# Search among films with (11-20) faces for a target ionisation energy

Among 13 films with (11-20) faces, a crystal with an ionisation energy of 3.5 eV, within 0.1 eV, is sought. Each ionisation energy comes from an r2SCAN calculation in the unnamed code, done one candidate after another. Earlier calculations give the band gap for each candidate, as listed below.

| candidate | crystal structure | film | band gap (eV) |
|---|---|---|---|
| AlGa2AsP2(11-20) | P3m1 | 7.9 Å | 1.503 |
| Li2NbBiO6(11-20) | R-3 | 10.4 Å | 1.422 |
| TiSiC2(11-20) | P3m1 | 6.4 Å | 1.067 |
| NaAlO2(11-20) | R-3m | 8.6 Å | 3.767 |
| Al4GaSb5(11-20) | R3m | 8.7 Å | 0.999 |
| Mg2ZnCdO4(11-20) | P3m1 | 5.0 Å | 2.240 |
| MgBe2As2(11-20) | P-3m1 | 15.1 Å | 1.059 |
| BaAgP(11-20) | P6_3/mmc | 11.1 Å | 0.524 |
| AlGaAsN(11-20) | P3m1 | 7.0 Å | 1.327 |
| GaCdSbSe(11-20) | R3m | 6.5 Å | 1.168 |
| SnPbTeS(11-20) | R3m | 4.4 Å | 1.472 |
| K2ZnCdBi2(11-20) | P-6m2 | 9.6 Å | 0.869 |
| GaSb(11-20) | wurtzite | 12.8 Å | 0.935 |

The choice is guided by earlier results for films with (11-20) faces: those with a larger band gap mostly have a higher ionisation energy. The first candidate is Al4GaSb5(11-20), with an ionisation energy of 5.0 eV. Since the result is too high, BaAgP(11-20) is chosen for its smaller band gap (0.524 eV). It gives 3.4 eV. This is within the tolerance of the target, so this crystal is the one sought.